We look for the pressure that brings the minimum direct gap of LaLuAl2O6 (P-3m1) to 7.11 eV (tolerance 0.03 eV), using DD-RSH-CAM in VASP 6.6.1. Structure relaxation precedes these calculations and uses HSE06. Runs are possible only at 0, 5, 10, 15 and 20 GPa.

We start at 0 GPa and get 6.78 eV. The first run sits at an end of the available range, and its value is too low. This leaves settings on one side only. The next run uses 10 GPa and gives 7.12 eV.

That is within the tolerance. The search ends after two runs. Between the runs, an interpolation puts exactly 7.11 eV at about 9.71 GPa.